Using VASP 6.6.1 with LAK, we search for the shear strain between [001] and [110] at which the mean nearest-neighbour distance of AlRu (CsCl type) equals 2.5502 Å to within 0.0030 Å. Keep in mind that runs are possible at 0, +1.5, +3 and +4.5 % and at no other settings.

The first run, at 0 %, gives 2.6073 Å.

Too high at the first, end-of-range setting. That leaves settings on one side only. The next, +1.5 %, gives 2.5888 Å.

If we draw a straight line through the last two results, it meets the target near +4.6 %. We therefore run at +4.5 %, the closest available setting, and obtain 2.5520 Å.

This is within the tolerance, so the search ends here.